The question addressed here was at which pressure the change in volume per atom of Li4GeCO6 (C2) would equal −5.6 % to within 0.5 %. It was answered with PBEsol calculations in the unnamed plane-wave code. The grid of settings comprised 4, 8, 12 and 16 GPa only.

The search began at 8 GPa, where the value was −9.8 %. Since the value was below the target and one run gave no indication of direction, a second calculation was performed at 12 GPa, yielding −13.0 %. From the last two points, a linear estimate put the target at roughly 2.7 GPa. The closest setting, 4 GPa, was used next and gave −5.8 %. The result met the target of −5.6 % within the tolerance, so no further runs were made.